Searching crystals that contain sodium for a target band gap

Goal: find which of 12 crystals that contain sodium comes to a band gap of 1.08 eV, within 0.10 eV. I ran LDA in ABINIT, one candidate after another. I used structures that had already been relaxed with PBEsol. This table gives the mean atomic mass of each candidate, known before the search.

| candidate | structure | mean atomic mass (u) |
|---|---|---|
| NaNO2 | Imm2 | 17.2 |
| Na2LiRh3O6 | C2/m | 38.1 |
| Na2AlBS4 | I-4 | 26.5 |
| NaAgCl2 | P4/mmm | 50.4 |
| Na4H3F | P4/mmm | 14.2 |
| NaTaN2 | R-3m | 58.0 |
| Na3AsS4 | P-43m | 34.0 |
| NaAlSi2O6 | C2/c | 20.2 |
| K3NaCr2O8 | P-3m1 | 26.6 |
| NaLi2Rh3O6 | C2/m | 36.8 |
| NaYAsBr | P4/mmm | 66.7 |
| Na3ScIn2S6 | C2/m | 44.7 |

Among crystals that contain sodium, a higher mean atomic mass has mostly gone with a smaller band gap in earlier results, so I let that guide which candidate to try.

I started with NaNO2, which gives 2.28 eV.

That is too high, so next is a crystal with a higher mean atomic mass: Na3AsS4, with 34.0 u. It gives 2.58 eV.

The result for Na3AsS4 moved away from the target, against the rule of thumb, so mean atomic mass is not all that counts. I continued the search. To bring the value down I chose NaAgCl2, with a higher mean atomic mass (50.4 u). It gives 1.03 eV.

That is close enough to 1.08 eV, so the search ends with this crystal.